Looking through crystals of space group P6/mmm for the right volume per atom

Which of these 8 crystals of space group P6/mmm has a volume per atom of 30.00 Å³, within 0.50 Å³? We calculate the volume per atom one candidate at a time with PBEsol+D4 in VASP. For guidance we have the mean atomic mass of all candidates, as follows:

| candidate | mean atomic mass (u) |
|---|---|
| TiB2 | 23.16 |
| MgB2 | 15.31 |
| ZrB2 | 37.61 |
| Hf | 178.49 |
| Si | 28.09 |
| HfB2 | 66.70 |
| ScSi2 | 33.71 |
| TlBi2 | 207.45 |

We lean on earlier results for crystals of space group P6/mmm, in which a higher mean atomic mass mostly goes together with a larger volume per atom.

Starting with ScSi2, we get a volume per atom of 16.07 Å³.

The value is too low, so we went for Hf, which has a higher mean atomic mass of 178.49 u. It gives 21.16 Å³.

Too low. Going to a higher mean atomic mass, we tried TlBi2 (207.45 u) and got 29.65 Å³.

That matches the target of 30.00 Å³, so this crystal is our answer and the search is done.